**Search among crystals of space group Cm for a crystal with a prescribed maximum zone-centre phonon frequency without LO shift**

Among 12 crystals of space group Cm, we searched for one with a maximum zone-centre phonon frequency without LO shift of 330.52 cm⁻¹, within 10.00 cm⁻¹, calculating one candidate at a time with UPET 0.3.1 at the PET-OMat-S+D3(BJ) level.

Table entries below give the mean nearest-neighbour distance of each candidate as known from earlier calculations.

| candidate | mean nearest-neighbour distance (Å) |
|---|---|
| Bi5SbTe8Se | 3.064 |
| TaNb2Bi3 | 2.852 |
| Zn2Hg3Te4Se | 2.645 |
| Ga3BSbAs3 | 2.309 |
| AlGaIn4Sb6 | 2.732 |
| AlGa4As5 | 2.458 |
| Hf3SeS5 | 2.541 |
| Hf2SnSe3S3 | 2.592 |
| GaAsP2 | 2.360 |
| AlGa4As4P | 2.418 |
| WMo2Se6 | 2.528 |
| AlGa2SbP2 | 2.401 |

Among crystals of space group Cm, a larger mean nearest-neighbour distance has mostly gone with a lower maximum zone-centre phonon frequency without LO shift in earlier results, and the choice of candidates is guided by this.

The search starts with Zn2Hg3Te4Se, which yields a maximum zone-centre phonon frequency without LO shift of 185.71 cm⁻¹.

With the result below the target, we turned to GaAsP2, whose mean nearest-neighbour distance of 2.360 Å is smaller, and found 354.33 cm⁻¹.

A linear estimate from the last two results places the target near a mean nearest-neighbour distance of 2.400 Å. The closest remaining candidate is AlGa2SbP2, with 2.401 Å. It gives 432.82 cm⁻¹.

This result for AlGa2SbP2 goes against the rule of thumb, moving away from the target, and so the mean nearest-neighbour distance cannot be all that matters. With the result above the target, we turned to Hf2SnSe3S3, whose mean nearest-neighbour distance of 2.592 Å is larger, and found 308.45 cm⁻¹.

On a linear estimate, the target should be met at a mean nearest-neighbour distance near 2.558 Å. Hf3SeS5, with a mean nearest-neighbour distance of 2.541 Å, is the nearest of the remaining crystals and gives 328.90 cm⁻¹.

The search therefore ends with this crystal, which is the one that was sought.